This entry searches 9 crystals with the antifluorite structure for a Young's modulus of 89 GPa within 2 GPa. Each candidate is calculated in turn with PBE in GPAW 26.7.0.

Earlier calculations provide the formation energy for all candidates, as shown here.

| candidate | formation energy (eV/atom) |
|---|---|
| In2Pt | −0.4770 |
| Al2Pd | −0.6045 |
| Mg2Pt | −0.6100 |
| Ti2Ni | 0.0415 |
| Hg2Sn | 0.0638 |
| Cd2Pt | −0.2319 |
| Ga2Au | −0.2639 |
| Al2Pt | −0.8618 |
| Ga2Pt | −0.5851 |

Among crystals with the antifluorite structure, a higher formation energy has mostly gone with a lower Young's modulus in earlier results. The choice of the next candidate relies on this, within crystals with the antifluorite structure only.

1. The first candidate is In2Pt, with a Young's modulus of 75 GPa.
2. This is too low, so a crystal with a lower formation energy is next: Al2Pd, with −0.6045 eV/atom. It gives 90 GPa.

With this result the crystal meets the target of 89 GPa, after two runs in all.